Which of 8 sheets that contain platinum has an ionisation energy of 6.49 eV within 0.04 eV? The ionisation energy is calculated with PBE in GPAW, one candidate at a time. Previously calculated mean nearest-neighbour distances of the candidates are given in the table below.

```
candidate   mean nearest-neighbour distance (Å)
ZrHfPt2Se8                                 2.57
Pt2TeS3                                    2.45
Pt2SnTe6                                   2.73
ZrTiPt2S8                                  2.44
ZrTiPtS6                                   2.45
Pt2SnSe6                                   2.55
PtO2                                       2.05
Zr3PtSeS7                                  2.49
```

Among sheets that contain platinum, a larger mean nearest-neighbour distance has mostly gone with a lower ionisation energy in earlier results. The choice is guided by this. For the first candidate, Pt2TeS3, the ionisation energy is 5.73 eV. A smaller mean nearest-neighbour distance should raise the result, so PtO2 (2.05 Å) is calculated next, giving 6.96 eV. Being too high, the result calls for a larger mean nearest-neighbour distance. ZrTiPt2S8, with 2.44 Å, gives 6.02 eV. The search ended with no match. The guiding rule and the results so far place the mean nearest-neighbour distance of the wanted crystal between 2.05 Å and 2.44 Å. No untried candidate lies in this interval. Closest result: PtO2, with 6.96 eV.